Among 10 crystals with the antifluorite structure, which one has an elastic constant C12 of 53.00 GPa to within 4.00 GPa? I find out by calculating candidates one by one with PET-OMAD-S, in UPET 0.3.1. From earlier calculations, the candidates have the mean nearest-neighbour distances shown here.

```
candidate,mean nearest-neighbour distance (Å)
Zn2Si,2.52
Ru2P,2.37
Rb2S,3.32
Li2S,2.45
Be2B,1.97
K2S,3.18
Ir2P,2.40
Na2S,2.82
Cd2Si,2.76
Li2Te,2.79
```

I choose candidates with the help of earlier results for crystals with the antifluorite structure: in these, the mean nearest-neighbour distance and the elastic constant C12 mostly move in opposite directions, so a larger mean nearest-neighbour distance points to a lower elastic constant C12. The first candidate is Rb2S, and its elastic constant C12 comes out as 13.07 GPa. The value falls short of the target. Next comes Na2S, with a smaller mean nearest-neighbour distance of 2.82 Å, and it gives 16.93 GPa. That is too low, so I turn to a crystal with a smaller mean nearest-neighbour distance: Zn2Si, whose mean nearest-neighbour distance is 2.52 Å. It gives 82.07 GPa. A linear estimate from the last two results places the target near a mean nearest-neighbour distance of 2.65 Å. The closest remaining candidate is Cd2Si (2.76 Å). It gives 54.61 GPa. The search is complete after four runs, since this is the crystal sought.